Among 13 crystals of four elements, we looked for one with an elastic constant C12 of 21 GPa, allowing 5 GPa, and evaluated the candidates one by one with PET-OMat-S in UPET.

Earlier calculations provide the volume per atom for the candidates, as summarised in the table.

```
candidate           volume per atom (Å³)
RbBa2PCl2 (P-6m2)                 36.833
InCuSnBi (P3m1)                   25.966
AlIn2AsP2 (I-4m2)                 25.313
Y2Pd2SiTe (R3m)                   22.885
K2CuPbBr6 (Fm-3m)                 33.519
Ga2BAsP2 (I-4m2)                  18.289
TaAlW2Mo4 (R-3m)                  16.021
Hf2NbCN2 (P-3m1)                  11.744
K2NbBiO6 (P4/mmm)                 14.449
MgCd3Te2Se2 (P3m1)                32.466
TiMoSiC (R3m)                     13.047
Mn6PtIrN2 (P4/mmm)                11.774
ZrCo6NiGe5 (P-6m2)                13.043
```

Among crystals of four elements, a larger volume per atom has mostly gone with a lower elastic constant C12 in earlier results, and this guides which candidate to try. Starting with K2NbBiO6, we obtain 31 GPa. Too high, so a larger volume per atom was needed next. TaAlW2Mo4, with a volume per atom of 16.021 Å³, yields 176 GPa. The outcome for TaAlW2Mo4 runs against the rule of thumb, showing that the volume per atom does not account for everything. The search continued. Since the result is too high, we chose K2CuPbBr6, whose volume per atom is larger at 33.519 Å³, and obtained 20 GPa. This is within the tolerance, so the crystal sought has been found after three runs.